Selecting from films that contain calcium by electron affinity

To find a crystal among 13 films that contain calcium with an electron affinity of 3.23 eV, within 0.09 eV, the candidates were calculated one by one with PBEsol, using VASP 6.6.1. The band gap of each candidate was already known from earlier calculations and is listed below.

| candidate | crystal structure | film | band gap (eV) |
|---|---|---|---|
| CaMg2Sb2(0001) | P-3m1 | 7.5 Å | 1.431 |
| CaMgTe2(11-20) | P3m1 | 7.1 Å | 2.438 |
| CaMnO3(100) | Pnma | 7.9 Å | 0.225 |
| SrCa2F6(100) | I4/mmm | 7.8 Å | 5.735 |
| CaMg3Zn2O6(10-10) | – | 10 Å, Ca at the surface | 0.611 |
| SrCa3O4(11-20) | R-3m | 3.4 Å | 2.292 |
| CaZn2P2(11-20) | P-3m1 | 8.0 Å | 1.226 |
| SrCaSi(010) | Pnma | 9.8 Å | 0.333 |
| CaMoO4(101) | I4_1/a | 4.7 Å | 4.381 |
| CaHF(110) | half-Heusler | 11.5 Å | 3.963 |
| CaO(001) | rock salt | 11.9 Å | 3.045 |
| BaCa2As2(100) | Cmc2_1 | 6.9 Å | 0.314 |
| CaMgS2(11-20) | R-3m | 5.7 Å | 1.476 |

Earlier results for films that contain calcium showed that those with a larger band gap mostly had a smaller electron affinity, and this guided the choice of candidates.

First, CaMg3Zn2O6(10-10) was calculated, with a result of 2.24 eV. The value fell short of the target, and CaMnO3(100), whose band gap of 0.225 eV was smaller, was calculated next. It gave 5.25 eV. A straight line through the last two results placed the target at a band gap of about 0.484 eV. Of the remaining candidates, SrCaSi(010) came nearest, with 0.333 eV, and gave 2.56 eV. The result was too low. A candidate with a smaller band gap was therefore chosen, BaCa2As2(100) at 0.314 eV, and it gave 3.18 eV. The search therefore ended with this crystal, which came within the tolerance of the target.